This part looks for a crystal among 10 crystals that contain magnesium whose minimum direct gap is 3.662 eV, with a tolerance of 0.200 eV. Candidates are calculated one after the other with mBJ, using VASP 6.6.1. For the relaxation of the crystal structures, PBEsol was used, a different method from the one behind these values. Each candidate's mean atomic mass is known in advance and appears in the table below.

| candidate | mean atomic mass (u) |
|---|---|
| Mg3ZnSe2S2 (P3m1) | 45.04 |
| Mg2Si (antifluorite) | 25.56 |
| MgGeSeS (R3m) | 51.99 |
| SrMgFeH6 (F-43m) | 19.31 |
| Mg2Zn3CdO6 (P3m1) | 37.76 |
| MgO (P4_2/mnm) | 20.15 |
| Mg2ZnCdSe4 (R-3m) | 67.79 |
| Mg2ZnCdO4 (P4mm) | 36.30 |
| Mg2SiSnN4 (I-4) | 31.43 |
| MgZnAl4O8 (F-43m) | 23.26 |

Among crystals that contain magnesium, the minimum direct gap has mostly been found to decrease as the mean atomic mass becomes higher in earlier results, so this helped decide which candidate to try next. The first calculation is for MgZnAl4O8 and gives 6.214 eV. This is too high, so the next candidate has a higher mean atomic mass: Mg3ZnSe2S2, with 45.04 u. It gives 3.554 eV. This result is close enough to the target of 3.662 eV, so the search ends with this crystal after two runs.